For 11 crystals that contain selenium, the band gap is not yet known. The crystal that reaches 1.45 eV, within 0.03 eV, is located by calculating the candidates successively with G0W0@r2SCAN in VASP 6.6.1. All structures used here were first relaxed with r2SCAN+D3(BJ).

Each candidate is listed below with its mean atomic mass, a quantity already known:

```
candidate	mean atomic mass (u)
Hf2Sn2SeS7 (P3m1)	75
WMo3Se6S2 (Cm)	84
Zr3SeS5 (R3)	57
Ga2TeSe (R3m)	87
AlIn7Se8 (Cm)	91
InSe (R3m)	97
In2TeSe (R3m)	109
WMo3Se4S4 (Cm)	76
WMo3Se8 (Imm2)	92
Al2TeSe (R3m)	65
In2TeSe (P-3m1)	109
```

The selection is guided by a trend found earlier for crystals that contain selenium: those with a higher mean atomic mass tend to have a smaller band gap.

1. For InSe, the first candidate, the calculation yields 1.29 eV.
2. As the result falls short of the target, the next candidate should have a lower mean atomic mass. Ga2TeSe, with 87 u, gives 1.45 eV.

This crystal is the one sought, and the search concludes after two runs.